Which of 12 indium-doped crystals that contain oxygen has a change in volume per atom within 0.200 % of 1.857 %? Candidates are calculated one by one with PET-OMat-S in UPET. Earlier calculations provide the distance to the site's neighbours of all candidates. They are collected in the table below.

| candidate | crystal structure | defect | mean distance to neighbours (Å) |
|---|---|---|---|
| LiSn2SbO6 | R3 | In-doped, cell of 30 atoms | 2.2370 |
| CaPtB2O6 | R-3 | In-doped, cell of 40 atoms | 2.1725 |
| MgZnAl4O8 | Cm | In-doped, cell of 28 atoms | 2.1957 |
| MgTiO3 | R3c | In-doped, cell of 40 atoms | 2.1038 |
| MgSiO3 | R-3 | In-doped, cell of 40 atoms | 2.1194 |
| GeO2 | Pbcn | In-doped, cell of 24 atoms | 2.1228 |
| ZnCO3 | R-3c | In-doped, cell of 40 atoms | 2.1904 |
| VO2 | P4_2/mnm | In-doped, cell of 24 atoms | 2.1376 |
| CaSO4 | Cmcm | In-doped, cell of 48 atoms | 2.5177 |
| ZnAlGaO4 | Imma | In-doped, cell of 28 atoms | 2.1110 |
| Mg2Zn3O5 | Imm2 | In-doped, cell of 30 atoms | 2.1302 |
| Y2Si2O7 | C2/m | In-doped, cell of 33 atoms | 2.0148 |

The candidates are indium-doped crystals that contain oxygen. For such indium-doped crystals that contain oxygen, earlier results link a larger distance to the site's neighbours with a smaller change in volume per atom in most cases. The choice relies on this link.

1. The search starts with In-doped MgSiO3, which gives 4.748 %.
2. The result is too high, so the next candidate has a larger distance to the site's neighbours: In-doped LiSn2SbO6, at 2.2370 Å. It gives -0.457 %.
3. On a linear estimate, the target corresponds to a distance to the site's neighbours of about 2.1847 Å. Among the candidates not yet tried, In-doped ZnCO3 is closest with 2.1904 Å. Its result is 1.657 %.

With this result the target of 1.857 % is met, and the search stops after three runs.